**Finding a crystal with a chosen mean nearest-neighbour distance among crystals of two elements**

Using r2SCAN in VASP, we calculate the mean nearest-neighbour distance of 13 crystals of two elements one after the other until one of them comes within 0.0300 Å of 3.2489 Å. We start from the known mean atomic mass of each candidate, listed here.

<table>
<tr><th>candidate</th><th>mean atomic mass (u)</th></tr>
<tr><td>Mn2Sb (P4/nmm)</td><td>77.2</td></tr>
<tr><td>FeSn (P6/mmm)</td><td>87.3</td></tr>
<tr><td>Fe2Ni (I4/mmm)</td><td>56.8</td></tr>
<tr><td>HgSb3 (I4/mmm)</td><td>141.5</td></tr>
<tr><td>InCu2 (C2/m)</td><td>80.6</td></tr>
<tr><td>In6O (R-3m)</td><td>100.7</td></tr>
<tr><td>NiAu (R-3m)</td><td>127.8</td></tr>
<tr><td>ZrN (NiAs type)</td><td>52.6</td></tr>
<tr><td>TaRu3 (Cu3Au type)</td><td>121.0</td></tr>
<tr><td>HfGe (zinc blende)</td><td>125.6</td></tr>
<tr><td>NaAu (CsCl type)</td><td>110.0</td></tr>
<tr><td>MgO (rock salt)</td><td>20.2</td></tr>
<tr><td>PtGe (wurtzite)</td><td>133.9</td></tr>
</table>

Earlier results for crystals of two elements show that those with a higher mean atomic mass mostly also have a larger mean nearest-neighbour distance. We used this to guide the choice of candidates. The first candidate is Fe2Ni, and its mean nearest-neighbour distance comes out as 2.4949 Å. To bring the value up, we take HgSb3, which has a higher mean atomic mass (141.5 u). This gives 3.2644 Å. This crystal is the one the search was after. Finding it took two runs in total.